We search 12 crystals that contain gallium for a band gap of 0.891 eV, within 0.060 eV, with one PBE calculation in GPAW 26.7.0 per candidate. All crystal structures were relaxed beforehand with PBEsol.

For all candidates, the mean atomic mass is known beforehand and listed below.

```
candidate  structure  mean atomic mass (u)
Ga3InP4        I-42m                 55.99
Al3GaSb4        Amm2                 79.71
GaB3P2N2        P3m1                 24.01
ScNbGa4         F222                 69.46
Ga6AsP5           Cm                 54.01
AlGa7As8        P3m1                 69.65
Ga3As2P         P3m1                 65.00
Ga3InAs4       P-43m                 77.96
Ga3InN4         P3m1                 47.50
GaCu6Sn         Pmm2                 71.21
Ga3BSb4         P3m1                 88.38
Y3GaN4          Cmmm                 49.06
```

Since earlier results for crystals that contain gallium show that a higher mean atomic mass mostly goes with a smaller band gap, the choice follows this trend.

The first candidate, Ga3InAs4, gives 0.205 eV. A lower mean atomic mass should raise the result, so Ga6AsP5 (54.01 u) is calculated next, giving 1.536 eV. A straight line through the last two results puts the target at a mean atomic mass of about 65.62 u. Of those left, Ga3As2P (65.00 u) comes nearest and gives 0.874 eV. It is thus the crystal sought, identified after three runs.